The target is an isotopically pure lattice thermal conductivity at 300 K of 26.35 W/(m K) for GaAlAs2 (P3m1), within 0.50 W/(m K). The corresponding pressure is located by a sequence of PET-OMat-S+D3(BJ) calculations in UPET. The set of settings at which runs are possible is limited to 0, 2, 4 and 8 GPa.

The search begins at 0 GPa, where the value is 35.91 W/(m K). The search began at an extreme of the available settings. The value obtained there was too high, which leaves only settings on one side. Of these, 2 GPa is taken next and gives 35.23 W/(m K).

The last step was in the correct direction but too small. A further step to 4 GPa yields 33.37 W/(m K). The change was in the right direction but insufficient, so the next run is made further on, at 8 GPa. It yields 26.48 W/(m K). The target, 26.35 W/(m K), is thus reached within the tolerance after four runs.